I look for a minimum direct gap of 2.7 eV, within 0.1 eV, among 8 crystals of three elements. Each candidate is calculated separately with OFR2 in VASP. Earlier calculations give the formation energy of each candidate:

```
candidate     structure  formation energy (eV/atom)
ZrAlAu     half-Heusler                     -0.6364
Cd6SeS5            P3m1                     -0.7193
MgMoN2         P6_3/mmc                     -1.1225
B2PN             Pmn2_1                     -0.4052
TiAlAu     half-Heusler                     -0.4966
CsNbO3             P4mm                     -2.5705
SrCN2              R-3m                     -0.9363
CsNa2Sb         Heusler                     -0.4480
```

Previous results for crystals of three elements link formation energy and minimum direct gap. Those with a higher formation energy mostly have a smaller minimum direct gap, and I choose on that basis.

1. I begin with Cd6SeS5 and get a minimum direct gap of 0.9 eV.
2. Too low a result was obtained, and the next candidate, MgMoN2, was picked for its lower formation energy of -1.1225 eV/atom. Its result is 1.7 eV.
3. Below target. The next choice is CsNbO3, with a lower formation energy of -2.5705 eV/atom, giving 2.7 eV.

That is the crystal sought. I needed three runs to find it.